We sought the biaxial strain in the (001) plane at which the density of GaP (zinc blende) reaches 4.262 g/cm³, within 0.005 g/cm³, using PET-OMAD-S calculations in UPET 0.3.1. No setting other than -2.25, -1.5, -0.75 and 0 % is accessible to the calculations.

A first calculation at 0 % yielded 4.159 g/cm³. So far the result is too low. It is known that stretching a crystal usually lowers its density. The search therefore moves to -0.75 %. There the value is 4.192 g/cm³. Drawing a straight line through the last two results gives about -2.34 % for the target. The closest setting available, -2.25 %, gave 4.261 g/cm³. This meets the tolerance. In total, the search required three runs.